# A search of films with (11-20) faces for a given electron affinity

The target is an electron affinity of 2.978 eV, within 0.050 eV. The candidates are 10 films with (11-20) faces. They are calculated one after the other with revTPSS in VASP 6.6.1. Structure relaxation was done separately, with r2SCAN. The table lists the band gap of each candidate from earlier calculations.

| candidate | crystal structure | film | band gap (eV) |
|---|---|---|---|
| SnPb2Se3(11-20) | P-3m1 | 4.3 Å | 1.4 |
| CdSe(11-20) | wurtzite | 8.6 Å | 1.7 |
| MgScGaO4(11-20) | R3m | 6.6 Å | 3.4 |
| LiBC(11-20) | P6_3/mmc | 5.5 Å | 0.9 |
| ScAl2InN4(11-20) | P3m1 | 8.3 Å | 1.5 |
| MgSe(11-20) | wurtzite | 6.3 Å | 3.1 |
| AlP(11-20) | wurtzite | 11.6 Å | 1.9 |
| Al4SbAsP2(11-20) | R3m | 8.1 Å | 1.0 |
| Al5SbAs3P(11-20) | R3m | 6.1 Å | 0.2 |
| MgHgTe2(11-20) | R3m | 9.2 Å | 1.5 |

Among films with (11-20) faces, those with a larger band gap mostly have a smaller electron affinity. We use this trend to choose the next candidate.

1. The search begins with CdSe(11-20). The result is 4.140 eV.
2. Since the result is too high, the next choice is MgSe(11-20), with a larger band gap of 3.1 eV. The calculation gives 2.958 eV.

Its result meets the target of 2.978 eV. This crystal is the answer.